A target minimum direct gap among crystals that contain titanium

The target is a minimum direct gap of 3.38 eV, within 0.10 eV, and the candidates are 11 crystals that contain titanium. Calculations with r2SCAN in VASP are run for one of them at a time.

From earlier calculations we already know the mean nearest-neighbour distance of every candidate. They are collected here.

```
candidate   structure  mean nearest-neighbour distance (Å)
ZrHf2TiO8       I-42m                                 1.97
Ba3Ti2SnO9       Cmm2                                 2.12
HfTi2Pb3O9     P4/mmm                                 2.13
SrTiO3            R3m                                 2.09
BaTiS3           P3m1                                 2.59
HfTi2Pb3O9       Pmm2                                 2.03
La2TiO5          Pnma                                 2.07
TiSnSe4           I-4                                 2.43
BaTiPbO4         I4mm                                 2.16
TiGe2SnO6       Fm-3m                                 2.11
BaCaTi2O6       Fm-3m                                 2.13
```

We are guided by earlier results for crystals that contain titanium, in which those with a larger mean nearest-neighbour distance mostly show a smaller minimum direct gap.

The search begins with TiSnSe4, whose minimum direct gap turns out to be 1.16 eV. We are below the target, so we move to a smaller mean nearest-neighbour distance and take HfTi2Pb3O9 (Pmm2) (2.03 Å). The result is 2.62 eV. That is too low, so we turn to a crystal with a smaller mean nearest-neighbour distance: ZrHf2TiO8, whose mean nearest-neighbour distance is 1.97 Å. It gives 3.97 eV. After three runs, the search ends without a match. Going by the results so far and the rule we used to guide the search, the crystal we want should have a mean nearest-neighbour distance between 1.97 Å and 2.03 Å. None of the untried candidates lies in that interval. The closest result was that of ZrHf2TiO8, at 3.97 eV.